A search among crystals of space group I-4m2 for a specified minimum optical phonon frequency

This brief records a search among 16 crystals of space group I-4m2 for a minimum optical phonon frequency of 188 cm⁻¹ (tolerance 4 cm⁻¹). Each candidate is calculated in turn with UPET 0.3.1 at the PET-OMat-S level.

Values of the bulk modulus, known from earlier calculations, are listed for all candidates below.

```
candidate   bulk modulus (GPa)
In2AgAsSe2               44.86
Ge2SnPb2C                49.43
ZrHfO4                  179.20
NaFeNiAs2                48.54
Ge3SnPb2                 40.33
Al2CuAsTe2               56.29
LaMnCoGe2                93.25
Ga2TlSb3                 37.73
Ga3B2N5                 225.25
ZrTaCoSi2               164.18
Mg2HgTe2Se               36.93
Ga2InBi3                 33.41
Ga3In2As4P               55.89
LaMnRuSi2               114.72
MnCoB2                  280.37
BeCd2Te2Se               44.19
```

Earlier results for crystals of space group I-4m2 show that those with a higher bulk modulus mostly also have a higher minimum optical phonon frequency. This relation guides the choice of the next candidate.

The first candidate is Ga2TlSb3, with a minimum optical phonon frequency of 30 cm⁻¹. The value lies below the target. Moving to a higher bulk modulus, the next choice is Ga3B2N5 (bulk modulus: 225.25 GPa), with the result 128 cm⁻¹. The result is too low, so a crystal with a higher bulk modulus is taken next: MnCoB2, with a bulk modulus of 280.37 GPa. It gives 185 cm⁻¹. This is the crystal that was sought, and the search ends here.